**The biaxial strain in the (0001) plane at which ZnSe (wurtzite) reaches the wanted mean nearest-neighbour distance**

For ZnSe (wurtzite), we want a mean nearest-neighbour distance of 2.4428 Å (within 0.0030 Å) and ask which biaxial strain in the (0001) plane gives it. Calculations with PBE in VASP were used to find out. The runs were limited to -3, -1.5, 0, +1.5 and +3 %, so no other settings were available to us.

We started at 0 % and got 2.4835 Å. Since stretching a crystal usually moves its atoms apart and our value was too high, it made sense to try -3 % next. That run gave 2.4429 Å. This is close enough to 2.4428 Å, and we are done after two runs.